Among 9 crystals of space group P3m1, the question is which has a band gap of 1.22 eV, within 0.10 eV. To answer it, candidates are calculated in turn with vdW-DF-C09 in SIESTA. All structures were first relaxed with PBE. Only then were the listed properties calculated, with a different method.

For all candidates the mean atomic mass is known beforehand. The table below gives it.

```
candidate    mean atomic mass (u)
GaCu                         66.6
Si2GeC3                      27.5
Si2SnC3                      35.2
CoNi2Pt3Si3                  94.0
Al2Ga3BN6                    29.8
HfTaNbC3                     81.4
Sc3Al2BN6                    23.6
Si2PbC3                      49.9
AlInBN3                      32.4
```

For crystals of space group P3m1, previous results suggest a simple guide: where the mean atomic mass is higher, the band gap is mostly smaller. The candidates are picked with this in mind. First calculated is HfTaNbC3, and the result is 0.00 eV. Because this is too low, we try Si2PbC3, which has a lower mean atomic mass (49.9 u), and obtain 0.45 eV. Since the result lies below the target, we turn to a crystal with a lower mean atomic mass. This is Al2Ga3BN6, at 29.8 u, and it gives 2.70 eV. A straight line through the last two results puts the target at a mean atomic mass of about 43.0 u. Of the candidates left, Si2SnC3 comes nearest (35.2 u), and it gives 1.15 eV. This is close enough to 1.22 eV, so this crystal is the answer to the search.